We look for the share of Mg replaced by Be at which MgTe (wurtzite) has a gap between filled and empty levels of 2.871 eV, within 0.010 eV. The runs use r2SCAN in VASP 6.6.1. The set of settings for which results can be obtained is limited to 0, 4.17, 6.25 and 12.5 %.

At 6.25 %, the first run yields 3.134 eV.
Too high, direction unknown. Second run at 0 %: 3.154 eV.
The last step went the wrong way, so the next run is at 12.5 %, on the other side. It gives 2.869 eV.
This meets the target 2.871 eV within the tolerance. The search ends, having taken three runs.
Interpolation between the runs gives about 12.45 % for exactly 2.871 eV.